Calculations with PBEsol in VASP 6.6.1 are used to find which of 9 crystals that contain tin has an elastic constant C13 of 117.58 GPa. Candidates are taken one by one, and a deviation of up to 2.00 GPa is accepted.

Previous calculations provide the mean nearest-neighbour distance for all candidates:

```
candidate	structure	mean nearest-neighbour distance (Å)
SiSn	P6_3/mmc	2.47
MgCdSn2O6	R3	2.07
SnSb2O6	P-31m	2.07
CdSnP2	I-42d	2.53
Ge2SnTe2Se	P3m1	2.85
SiSn3O8	R-3	1.91
SiSn	P-3m1	2.53
TiSnO3	P4mm	1.95
Be2SiSnP4	I-4	2.21
```

Among crystals that contain tin, a larger mean nearest-neighbour distance mostly goes with a lower elastic constant C13, according to earlier results. The search uses this as a guide. The search starts with TiSnO3, which gives 61.11 GPa. The result is below the target. A crystal with a smaller mean nearest-neighbour distance is next, SiSn3O8 at 1.91 Å, and it gives 117.54 GPa. This is the crystal the search was aiming for.